### Finding the biaxial strain in the (001) plane that gives MgAl3B8 (Pmmm) the wanted volume per atom

The task here is to find the biaxial strain in the (001) plane at which MgAl3B8 (Pmmm) has a volume per atom of 8.737 Å³, allowing 0.030 Å³ either way. The calculations use PET-MAD-S 1.6 in UPET. For this question, I am limited to 0, +1.2, +2.4 and +3.6 %.

I begin at 0 %, which gives 8.554 Å³. My result is too low at this point. Since stretching a crystal usually gives it more volume, the next setting should be +2.4 %. It gives 8.917 Å³.

If I draw a straight line through the last two results, it meets the target near +1.2 %. I run the closest available setting, +1.2 %, and obtain 8.735 Å³. This result lies within the tolerance of the target value, so no further run is needed.